This section looks for a minimum direct gap of 1.048 eV among 12 crystals of four elements, with a tolerance of 0.200 eV. Calculations use r2SCAN in GPAW and are done one by one. The crystal structures were relaxed beforehand with PBEsol. The table below gives the known mean atomic mass for each candidate.

```
candidate,structure,mean atomic mass (u)
TaCu3As2I2,Cmm2,96.9
NaLiTa2S6,R32,58.4
Cd4TeSeS2,P3m1,90.0
YScGaN3,P3m1,40.9
NaHf2BiO6,P4/mmm,68.5
LaYAl2O6,R32,37.8
NaLiNb2O6,R3,31.2
YGa4InN6,P3m1,47.2
ScInCu2O4,C2/m,43.9
ScGa2InN4,P3m1,44.4
Pb4TeSeS2,P3m1,137.4
Li2CuAgS2,P-6m2,41.6
```

Earlier data on crystals of four elements show a trend. A higher mean atomic mass mostly comes with a smaller minimum direct gap.

ScInCu2O4 is calculated first. The minimum direct gap is 1.591 eV. The value is above the target, so we pick a higher mean atomic mass. NaLiTa2S6 has 58.4 u and gives 0.258 eV. A linear estimate from the last two results gives a mean atomic mass of about 49.8 u. The closest remaining candidate is YGa4InN6 (47.2 u), which gives 1.158 eV. This is the crystal sought. The search ends after three runs.